For ZnSnSeC (I2_12_12_1), the question is which strain along [010] under uniaxial stress yields a volume per atom of 19.82 Å³, within 0.01 Å³. The answer is sought through PBE calculations performed with GPAW. Only the settings -1.5, -0.75, 0, +0.75 and +1.5 % are accessible to the calculations.

The run at 0 % returns 19.89 Å³.

At this stage the result is too high. It is known that stretching a crystal usually gives it more volume. The search therefore moves to -1.5 %, where the value is 19.82 Å³. This meets the target within the tolerance. The search concludes after two runs.